### AlAs (zinc blende): finding the pressure that gives a chosen mean nearest-neighbour distance

Using PBEsol in VASP, I searched for the pressure that brings the mean nearest-neighbour distance of AlAs (zinc blende) to 2.446 Å, within 0.004 Å. Runs can be done at 0, 2, 4 and 8 GPa and at no other setting.

I started at 0 GPa, which gave 2.460 Å. The value so far is too high. Since pressure usually brings the atoms closer together, I moved to 4 GPa, which gave 2.420 Å. Following a straight line through the last two runs leads to about 1.4 GPa. The nearest available setting, 2 GPa, gave 2.439 Å. This search ended without a match. 0 GPa and 2 GPa are next to each other among the available settings, and their results enclose 2.446 Å, yet both fall outside the tolerance. I record 2 GPa as the closest, with 2.439 Å. Interpolating linearly between them puts the target at about 1.3 GPa.